## Matching a set Young's modulus across crystals that contain strontium

The target is a Young's modulus of 147 GPa, within 3 GPa. The candidates are 8 crystals that contain strontium. One candidate at a time is calculated with optB88-vdW in SIESTA 5.4.2. The table below lists one value per candidate. That value is the mean nearest-neighbour distance, taken from earlier calculations.

| candidate | structure | mean nearest-neighbour distance (Å) |
|---|---|---|
| SrO | P6_3/mmc | 2.4706 |
| SrPbF4 | R-3m | 2.5134 |
| SrYPb6 | Fm-3m | 3.5191 |
| Sr2NF | R-3m | 2.6207 |
| SrZnO2 | P4/mmm | 2.1967 |
| SrCuO2 | P4/mmm | 2.1449 |
| SrF2 | fluorite | 2.5255 |
| K2SrSb2O7 | I4/mmm | 2.1698 |

For crystals that contain strontium, the mean nearest-neighbour distance and the Young's modulus tend to move in opposite directions. A larger mean nearest-neighbour distance usually means a lower Young's modulus. The search uses this pattern.

First, SrF2 is calculated. It gives 88 GPa. The value is too low. The search moves to a smaller mean nearest-neighbour distance. For SrCuO2, with 2.1449 Å, the result is 170 GPa. The linear estimate from the last two results is a mean nearest-neighbour distance of roughly 2.2517 Å. SrZnO2, with 2.1967 Å, is the closest of those left, and its result is 146 GPa. This is the crystal sought. The search stops after three runs.